### Locating a specified minimum direct gap among crystals that contain scandium

The search covers 12 crystals that contain scandium and stops at one whose minimum direct gap is 2.09 eV, within 0.10 eV. Calculations use PBE in SIESTA, one candidate per run.

Values of the formation energy, known from earlier calculations, are available for every candidate:

| candidate | structure | formation energy (eV/atom) |
|---|---|---|
| Ba2Sc3Au3O8 | R32 | -1.9264 |
| Y2Sc3In2N7 | Imm2 | -1.3812 |
| ScTaO4 | P2/c | -3.2447 |
| ScAlN2 | P4/mmm | -1.6088 |
| ScAlIn2O6 | Cm | -2.3756 |
| La2ScAlO6 | P4/mmm | -3.3886 |
| ScAl2In3N6 | Cm | -0.7431 |
| Sc4InB2N7 | Cm | -1.1921 |
| ScBiN2 | C2/m | -0.6321 |
| ScInN2 | P4/nmm | -0.9555 |
| ScGaInN3 | P3m1 | -0.6742 |
| MgSc2O4 | spinel | -3.3591 |

Earlier results for crystals that contain scandium show that those with a higher formation energy mostly have a smaller minimum direct gap. The search uses this to choose the next candidate. Calculation of Y2Sc3In2N7 comes first and gives 0.97 eV. The result is too low, so the next candidate has a lower formation energy: ScAlIn2O6, with -2.3756 eV/atom. It gives 2.07 eV. The value meets the target 2.09 eV within the tolerance, so this crystal is the result of the search.